We search 10 crystals that contain oxygen for a longitudinal speed of sound of 7.47 km/s, allowing 0.10 km/s. The candidates are calculated one after another with LDA, using SIESTA.

For all candidates, the mean atomic mass is known in advance:

| candidate | structure | mean atomic mass (u) |
|---|---|---|
| ZnSnO3 | R32 | 46 |
| CaTiO3 | cubic perovskite | 27 |
| SiGeSn2O8 | I-4m2 | 39 |
| KNbO3 | R3m | 36 |
| BaO | rock salt | 77 |
| GaPb2SbO6 | P4/mmm | 70 |
| MgGa4CdO8 | F-43m | 39 |
| BaSrW2O8 | I-4 | 60 |
| CdO | wurtzite | 64 |
| Sr2TiNbO6 | P4/mmm | 41 |

In crystals that contain oxygen, as earlier results show, the longitudinal speed of sound is mostly lower where the mean atomic mass is higher. This points to which candidate to take. Our first choice is ZnSnO3, and its longitudinal speed of sound is 6.26 km/s. This is too low, so the next candidate should have a lower mean atomic mass: KNbO3, with 36 u. It gives 7.52 km/s. Since this result lies within the tolerance, this crystal is the one sought.